### Determination of the share of Pb replaced by Sn at which FePdPb4 (I422) attains a target net spin moment per atom

The aim was to find the share of Pb replaced by Sn at which the net spin moment per atom of FePdPb4 (I422) reached 0.185 μB within 0.010 μB. This was determined from PBE calculations in VASP. These calculations were performed on structures previously relaxed with PBEsol. The grid of settings comprised 0, 25, 50, 75 and 100 % only.

The search began at 50 %, where the value was 0.308 μB.

As the first result lay above the target and its dependence on the setting was not yet known, the next run was made at 25 %. This gave 0.356 μB.

Since the previous step went the wrong way, a run at 100 %, on the opposite side, was carried out. It yielded 0.191 μB.

With this result inside the tolerance, the search ended.